Selecting from crystals with the cubic perovskite structure by minimum direct gap

Here we search 9 crystals with the cubic perovskite structure for a minimum direct gap of 1.257 eV within 0.060 eV. We run revTPSS calculations in VASP 6.6.1, one candidate after the other. Before these calculations, the structures had been relaxed with PBEsol, which is not the method used for the values here.

The mean atomic mass of all candidates is known beforehand and is given in the table.

| candidate | mean atomic mass (u) |
|---|---|
| PbTiO3 | 60.6 |
| NaPbI3 | 122.2 |
| LaAlO3 | 42.8 |
| PbZrO3 | 69.3 |
| CsPbI3 | 144.2 |
| TlPbI3 | 158.5 |
| SnPbO3 | 74.8 |
| CaTiO3 | 27.2 |
| HfPbO3 | 86.7 |

Earlier results for crystals with the cubic perovskite structure show that those with a higher mean atomic mass mostly have a smaller minimum direct gap. We use this to guide the choice.

The first candidate is PbZrO3, and its minimum direct gap comes out as 2.397 eV. That is too high, so we turn to a crystal with a higher mean atomic mass: NaPbI3, with 122.2 u. It gives 1.295 eV. That is within the tolerance, so this crystal is the one we wanted.